Among 10 films that contain magnesium, the one with a work function of 4.017 eV, within 0.020 eV, was sought by calculating one candidate after another with r2SCAN in VASP.

Previous calculations supply the mean nearest-neighbour distance for all candidates, listed in the table that follows.

```
candidate,crystal structure,film,mean nearest-neighbour distance (Å)
MgCuSb(110),half-Heusler,10.9 Å,2.61
MgZr(11-20),R-3m,6.1 Å,2.94
Mg2Si(311),antifluorite,5.7 Å,2.52
YMgTl(10-10),P-62m,19.4 Å,3.01
Mg2Cu3Si(10-10),P6_3/mmc,4.3 Å,2.52
MgScGa(110),half-Heusler,6.8 Å,2.74
Mg2Sc(10-10),P6_3/mmc,5.5 Å,3.11
Mg2Pb(10-10),CdI2 type,8.8 Å,3.03
MgZn2(10-10),P6_3/mmc,8.9 Å,2.69
Mg4Ni3(001),C2/m,5.3 Å,2.43
```

Earlier results for films that contain magnesium show that those with a larger mean nearest-neighbour distance mostly have a smaller work function, and this guided the choice of candidates.

The first calculation, for Mg2Pb(10-10), gives a work function of 3.746 eV.

To raise the value, the search moves to a smaller mean nearest-neighbour distance and takes MgScGa(110) (2.74 Å), which gives 3.913 eV.

Being too low, the result leads to MgZn2(10-10), a candidate with a smaller mean nearest-neighbour distance of 2.69 Å. Its calculation gives 3.965 eV.

From a straight line through the last two results, the target should lie at a mean nearest-neighbour distance of about 2.64 Å. Among the remaining crystals, MgCuSb(110), at 2.61 Å, is closest and gives 4.014 eV.

That matches 4.017 eV within the tolerance, so this crystal is the one being looked for.